Finding the share of In replaced by Al that sets the lattice parameter b of In5Sb2P3 (Cm)

We ask at which share of In replaced by Al the lattice parameter b of In5Sb2P3 (Cm) reaches 4.07 Å, within 0.01 Å. r2SCAN calculations in VASP 6.6.1 answer this. Calculations are available only at 0, 40, 60, 80 and 100 %.

A first run at 40 % yields 4.24 Å. This is too high. One run does not show which way to go. A second run at 60 % gives 4.19 Å.

The last step went the right way but not far enough. The next run, at 80 %, gives 4.12 Å. The last two runs suggest, by a straight line, about 94 %. The closest setting we can use is 100 %. It yields 4.07 Å. This is within the tolerance of the target, so the search stops.